## Selecting from crystals of space group Cm by minimum direct gap

The task is to find, among 12 crystals of space group Cm, one whose minimum direct gap is 1.9 eV within 0.1 eV. Calculations use HSE06 in VASP 6.6.1, one crystal at a time. Before these calculations, each structure was relaxed with PBEsol.

Already available for all candidates is the mean atomic mass:

\begin{tabular}{lr}
\hline
candidate & mean atomic mass (u) \\
\hline
ZnCd3Se3S & 84 \\
Mg2CdHgTe4 & 109 \\
CdHg2S3 & 102 \\
CdHg2Se3 & 125 \\
Zn10TeSe8S & 72 \\
Sc3Zn2Ga3CdO12 & 37 \\
CdHg2Te3 & 149 \\
AlIn3As4 & 84 \\
Al4InSb5 & 83 \\
Ge2Sb2Te4Se & 109 \\
Cs4LiV2AgO8 & 55 \\
Si4GeSn & 51 \\
\hline
\end{tabular}

The choice is guided by earlier results for crystals of space group Cm: where the mean atomic mass is higher, the minimum direct gap is mostly smaller.

Calculated first, CdHg2Te3 has a minimum direct gap of 0.4 eV. The result falls short, so the search moves to a lower mean atomic mass: Mg2CdHgTe4 (109 u) yields 1.8 eV. With this result the search is complete: this crystal meets 1.9 eV.